# A target formation energy among crystals of the WC type that contain cobalt

Using PBEsol in GPAW, candidates from 12 crystals of the WC type that contain cobalt are calculated one after the other until one has a formation energy within 0.030 eV/atom of 0.323 eV/atom. The table below collects the volume per atom of each candidate, known from previous calculations.

| candidate | volume per atom (Å³) |
|---|---|
| ZnCo | 11.65 |
| CdCo | 14.74 |
| AlCo | 11.97 |
| NbCo | 13.87 |
| CoPt | 13.13 |
| TiCo | 13.00 |
| CoCu | 11.01 |
| CoP | 11.70 |
| FeCo | 9.96 |
| MnCo | 10.11 |
| CoAg | 13.81 |
| CoPd | 12.83 |

Guiding the choice: in earlier results for crystals of the WC type that contain cobalt, those with a larger volume per atom mostly had a higher formation energy.

First candidate: TiCo, with a formation energy of -0.034 eV/atom. Since this falls short, a candidate with a larger volume per atom is chosen: CdCo (14.74 Å³), which returns 0.414 eV/atom. A linear estimate from the last two results places the target near a volume per atom of 14.39 Å³. The closest remaining candidate is NbCo (13.87 Å³), which gives 0.184 eV/atom. Result of this search: none. From the three runs and the rule that steered them, the wanted crystal should have a volume per atom of at least 13.87 Å³ and at most 14.74 Å³. Checking the untried candidates turned up none in that range. Of the results obtained, the closest was CdCo's, 0.414 eV/atom.